### Screening films that contain selenium by electron affinity

Calculations with LDA in CP2K 2026.2 are run on one candidate at a time to find which of 12 films that contain selenium has an electron affinity of 4.29 eV, within 0.04 eV.

Earlier calculations supply the band gap of the candidates, and the table below gathers these values.

```
candidate           crystal structure                    film  band gap (eV)
InAgSe2(110)                    I-42d                   8.6 Å            1.0
CdHgSeS(11-20)                    R3m                   8.4 Å            1.0
Sn2SeS(100)                    Pmn2_1                   8.2 Å            0.9
Pb3SeS2(11-20)                  P-3m1                   8.4 Å            1.0
Pb4SeS3(10-10)                   R-3m                   3.6 Å            0.6
SnSe(110)                   rock salt                   8.4 Å            0.6
CdPbSeS(11-20)                    R3m                   8.0 Å            1.4
Zn3Cd2Se2S3(11-20)                R3m                   7.9 Å            2.0
Sn2PbSe3(001)                       –  9 Å, Sn at the surface            0.3
ZnSe(10-10)                  wurtzite                  13.8 Å            1.6
Cd2TeSe(11-20)                   P3m1                   4.5 Å            2.3
Sn3Te2Se(010)                    C2/m                  13.1 Å            0.4
```

In earlier results for films that contain selenium, a smaller electron affinity mostly appears together with a larger band gap, and the search used this relation to decide which candidates to calculate. The first candidate is Pb3SeS2(11-20), which gives 3.74 eV. Since the value lies below the target, the search moves to a smaller band gap and takes Sn2PbSe3(001) (0.3 eV), which yields 4.32 eV. With this the search ended, since this crystal meets the target of 4.29 eV, after two runs in total.